This section seeks the biaxial strain in the (110) plane at which BP (zinc blende) attains a mean nearest-neighbour distance of 1.9181 Å, to within 0.0030 Å, using PBEsol as implemented in VASP. Calculations are available only at -2.4, -1.2, 0, +1.2 and +2.4 %, so the answer can be given only in terms of these settings.

The first run, at 0 %, gives 1.9577 Å. The present value is too high. Given that stretching a crystal usually moves its atoms apart, the appropriate step is towards -1.2 %, and the run at that setting returned 1.9382 Å. From a straight line through the last two results, the target should be reached at about -2.4 %, and the run at the nearest available setting, -2.4 %, yields 1.9195 Å. This falls within the tolerance around the target of 1.9181 Å, so the search closes after three runs.

For reference, the table that follows lists every run discussed so far, arranged in the sequence in which it was performed.

| strain (%) | mean nearest-neighbour distance (Å) |
|---|---|
| 0 | 1.9577 |
| -1.2 | 1.9382 |
| -2.4 | 1.9195 |